We calculate the maximum zone-centre phonon frequency without LO shift of 12 crystals of four elements one by one with PBE in the unnamed plane-wave code until one reaches 211 cm⁻¹ within 20 cm⁻¹.

Below, we list the mean atomic mass of each candidate, available before the search.

```
candidate,mean atomic mass (u)
LiHf2BiO6 (P4/mmm),66.89
Sc3Al2InN6 (P4mm),32.31
SrHf2PbO6 (Amm2),74.78
Ga4SbAsP2 (Pm),67.19
NaSc2HgTe4 (P4/mmm),102.99
SrHf2PbO6 (Pmm2),74.78
Cs2ZrBr2F4 (P4/mmm),65.87
NaTa3Zn2O10 (P4/mmm),53.54
Sc2AlGaO6 (R3),28.26
GaInSbAs (P222_1),95.31
Sc2Nb2AgAu (Cm),96.76
NaLaZr2O6 (P4/mmm),44.03
```

Earlier results for crystals of four elements show that those with a higher mean atomic mass mostly have a lower maximum zone-centre phonon frequency without LO shift, and this guides the choice.

1. We start with Sc2AlGaO6, which gives 645 cm⁻¹.
2. The last value lies above the target, so the next candidate needs a higher mean atomic mass. We choose LiHf2BiO6 (66.89 u), which gives 773 cm⁻¹.
3. This time the rule of thumb fails: LiHf2BiO6 moves the result away from the target. We keep in mind that mean atomic mass is not all that counts and go on. We are above the target and move to a higher mean atomic mass: NaSc2HgTe4, at 102.99 u, yields 209 cm⁻¹.

This crystal meets the criterion, and the search closes.